The aim is to find, among 12 crystals of three elements, one with a minimum direct gap of 2.1 eV within 0.1 eV. Candidates are calculated one by one using LDA in GPAW 26.7.0. The candidates and their volume per atom, as found in earlier calculations, are as follows.

| candidate | structure | volume per atom (Å³) |
|---|---|---|
| Si3GeO8 | Pmmm | 8.1 |
| W2Se3S | P3m1 | 18.8 |
| In2CdSe4 | P-42m | 26.9 |
| Al6As5P | P3m1 | 22.0 |
| HfZnN2 | P3m1 | 11.5 |
| Al4AsP3 | Amm2 | 20.6 |
| MgZnO2 | P-6m2 | 10.7 |
| Cd2TeSe | P-4m2 | 29.7 |
| YGaN2 | P-4m2 | 14.2 |
| W2Se3S | Cm | 18.9 |
| YAgS2 | R-3m | 19.7 |
| MgCdS2 | P3m1 | 22.8 |

The search draws on a trend seen in earlier results for crystals of three elements, where a larger volume per atom mostly comes with a smaller minimum direct gap.

1. The first candidate is MgCdS2, with a calculated minimum direct gap of 1.9 eV.
2. As the value falls short of the target, a crystal with a smaller volume per atom is chosen next. This is Al6As5P, at 22.0 Å³, and the result is 2.0 eV.

As this falls within the tolerance, the search ends with this crystal after two runs.